### Screening crystals of space group Cm by maximum zone-centre phonon frequency without LO shift

Among 13 crystals of space group Cm, I want one whose maximum zone-centre phonon frequency without LO shift is 1341 cm⁻¹, within 20 cm⁻¹. I run PET-OMat-S in UPET, one candidate after another.

Known mean atomic mass for all candidates:

\begin{tabular}{lr}
\hline
candidate & mean atomic mass (u) \\
\hline
ZrNb3C2 & 65.7 \\
Sc4GaB2N7 & 26.4 \\
AlGa2In2P5 & 55.1 \\
Co2RhIr & 103.2 \\
TiTaSiGe & 82.4 \\
In6PN5 & 65.8 \\
Cd3Cu3SeS5 & 63.9 \\
Al2Ga3SbN6 & 39.1 \\
GeSnPb3 & 162.6 \\
Al4GaAsP4 & 37.6 \\
GaIn3P4 & 67.3 \\
ZrSi5Ge4C2 & 45.5 \\
In5BiSb4 & 127.0 \\
\hline
\end{tabular}

Among crystals of space group Cm, a higher mean atomic mass has mostly gone with a lower maximum zone-centre phonon frequency without LO shift in earlier results. This guides my choice.

1. In6PN5 comes first. It gives 540 cm⁻¹.
2. That is below the target. Next is Sc4GaB2N7, with a lower mean atomic mass of 26.4 u. Result: 1335 cm⁻¹.

This crystal fits, which ends the search.